Among 10 crystals of four elements we look for a crystal whose formation energy is −0.46 eV/atom to within 0.09 eV/atom. Each candidate is calculated separately with r2SCAN, using VASP 6.6.1. The mean atomic mass of each candidate is already known and listed below.

| candidate | structure | mean atomic mass (u) |
|---|---|---|
| WSiC2O8 | Pm | 30.3 |
| GaCdSbSe | R3m | 95.7 |
| Ga4In3As5N2 | R3m | 73.3 |
| Ba2TaBiO6 | P2_1/c | 76.1 |
| SnPb5TeSe5 | P3m1 | 139.8 |
| HfTi2WO8 | C2/m | 48.8 |
| ZrTi2W3N6 | P3m1 | 68.5 |
| CdHg2Se2S | Imm2 | 117.3 |
| BaTiFe2O6 | R3 | 39.3 |
| CsLaSn2O6 | P4/mmm | 60.5 |

The choice is guided by a trend seen in earlier results for crystals of four elements: where the mean atomic mass is higher, the formation energy is mostly higher.

The search begins with BaTiFe2O6, and the result is −2.44 eV/atom. The result is below the target. The next candidate should have a higher mean atomic mass, and GaCdSbSe (mean atomic mass 95.7 u) gives −0.48 eV/atom. Since this value is within the tolerance of the target, the crystal is the one sought, found after two runs.